We looked for the biaxial strain in the (11-20) plane at which the mean nearest-neighbour distance of Hf2S (P6_3/mmc) comes to 2.6341 Å, allowing a tolerance of 0.0010 Å. Each run used PBE in VASP. Bear in mind that we can only look at -0.5, 0, +0.5 and +1 %, since those are the settings for which runs can be done here.

At 0 %, the starting point, the result is 2.6282 Å. The value so far is too low. Since stretching a crystal usually moves its atoms apart, the next setting to try is +1 %, which gives 2.6404 Å. A straight-line estimate through the last two runs lands at about +0.48 %. Since +0.5 % is the nearest available setting, that was run next, giving 2.6341 Å. That is close enough to the target of 2.6341 Å, and the search ends.